Among 10 films with (110) faces, we search for one whose electron affinity is 1.823 eV within 0.030 eV. The candidates are calculated one by one with PBE, using GPAW. For each candidate, the mean nearest-neighbour distance from earlier calculations is listed here.

```
candidate,crystal structure,film,mean nearest-neighbour distance (Å)
AlBAs2(110),C2/m,3.5 Å,2.017
SiS2(110),I-42d,8.0 Å,2.084
CdS(110),zinc blende,14.6 Å,2.525
MgCdO2(110),P4/mmm,6.9 Å,2.187
BSb(110),zinc blende,9.3 Å,2.243
HfGeTe4(110),Cmc2_1,7.7 Å,2.730
LiGaTe2(110),I-42d,9.1 Å,2.633
CdSe(110),zinc blende,10.9 Å,2.635
ZrCoBi(110),half-Heusler,8.8 Å,2.554
BaSe(110),rock salt,4.7 Å,3.092
```

In films with (110) faces, as earlier results show, the electron affinity mostly decreases as the mean nearest-neighbour distance becomes larger. This served as our guide in the search.

The search begins with CdS(110). Its electron affinity is 4.564 eV. To bring the value down, we take HfGeTe4(110), which has a larger mean nearest-neighbour distance (2.730 Å). This gives 4.293 eV. The result is above the target. We therefore pick BaSe(110), whose mean nearest-neighbour distance is larger at 3.092 Å, and obtain 1.806 eV. This is within the tolerance of the target value, so this crystal is the one we wanted and no further candidates need to be checked.